At what biaxial strain in the (001) plane does the volume per atom of Ta3Al5 (Pmmm) come to 16.007 Å³, within 0.030 Å³? To find out, calculations were run with PBE in VASP. Calculations are available only at the settings -2, -1, 0, +1 and +2 %.

The initial run is made at 0 % and gives 16.390 Å³.

It is established that stretching a crystal usually gives it more volume. Since the value so far is too high, the search moved to −2 %, where the calculation gave 16.023 Å³. The result falls within the tolerance, which ends the search after two runs.